The aim is to identify, among 11 crystals that contain zinc, a crystal with a formation energy of -1.7366 eV/atom within 0.0600 eV/atom, calculating the formation energy of one candidate after another with PBEsol in Quantum ESPRESSO. The mean atomic mass of every candidate is already known and is listed below.

| candidate | mean atomic mass (u) |
|---|---|
| Zn4SiSnO8 (F-43m) | 38.3 |
| MgZn3O4 (R3m) | 35.6 |
| ZnPdPb8 (C222) | 182.9 |
| Zn2CdHg7Te10 (P1) | 146.2 |
| MgZn2Au3 (P-3m1) | 124.3 |
| MgZn2Te3 (P3m1) | 89.6 |
| Hf2ZnO5 (Cmcm) | 62.8 |
| Mg5Zn3Se7S (R3m) | 56.4 |
| Zn4Te3S (Cm) | 84.5 |
| Zn5CdO6 (Cm) | 44.6 |
| Zn5CdTeSeS4 (Cm) | 64.5 |

Earlier results for crystals that contain zinc point to a tendency for the formation energy to be higher when the mean atomic mass is higher, and the search makes use of this. The calculation for ZnPdPb8, the first candidate, yields a formation energy of -0.0213 eV/atom. The value is too high, which points to a lower mean atomic mass. The next choice, MgZn2Te3 at 89.6 u, yields -0.5157 eV/atom. To bring the result down, a crystal with a lower mean atomic mass is needed, and MgZn3O4, with a mean atomic mass of 35.6 u, gives -1.7627 eV/atom. This meets the target of -1.7366 eV/atom within the tolerance, so this crystal is the match, after three runs.